The aim is to find the pressure at which Pb2TeS (P4/nmm) has a volume per atom of 27.259 Å³, within 0.100 Å³. Method: PBEsol in GPAW 26.7.0. Calculations can be done at 0, 1.5, 3 and 4.5 GPa and at no other setting.

The first run, at 0 GPa, gives 29.570 Å³. So far the result is too high. Because pressure lowers the volume per atom, the search moves to 1.5 GPa, which gives 28.713 Å³.

The last two results, joined by a straight line, hit the target at about 4.0 GPa. A run at 4.5 GPa, the nearest setting, gives 27.323 Å³. The result lies within the tolerance, so no further run is needed.